Calculations with PET-MAD-S 1.6, performed in UPET, are used to determine the biaxial strain in the (0001) plane at which the in-plane stress of LiAsF6 (R-3) equals -0.386 GPa to within 0.060 GPa. Within this study, a crystal can be evaluated at -1.6, -0.8, +0.8 and +1.6 % only.

At +0.8 %, the initial calculation yields 0.237 GPa. So far the value is too high. It is known that more stretching needs more tensile stress. The search therefore moves to -0.8 %, and the result is -0.247 GPa.

A straight line through the last two results reaches the target at about -1.26 %. The nearest available setting, -1.6 %, gives -0.549 GPa. Although -0.386 GPa lies between the results for -1.6 % and -0.8 %, which are adjacent among the available settings, neither result falls within the tolerance. Of the two, -0.8 % comes closest, with -0.247 GPa. Interpolating linearly gives an estimate of about -1.17 %.